## Finding the biaxial strain in the (110) plane that gives ZrSnSe4 (I-4) a desired minimum direct gap

At which biaxial strain in the (110) plane does the minimum direct gap of ZrSnSe4 (I-4) come to 0.989 eV, within 0.030 eV? We settle this by calculations with PBEsol in GPAW. Calculations are available only at the following settings: 0, +1.5, +3 and +4.5 %.

The first run, at 0 %, gives 1.065 eV.

Starting at the limit of the range, the first run gave too high a value. The remaining settings all lie on one side of it. Of these, +1.5 % comes next. Its run gives 0.934 eV.

Between 0 % and +1.5 % the result passes through 0.989 eV, but no available setting lies close enough to it. The best we can offer is +1.5 %, which gives 0.934 eV. If the results change linearly between the two settings, the target would be met at about +0.9 %.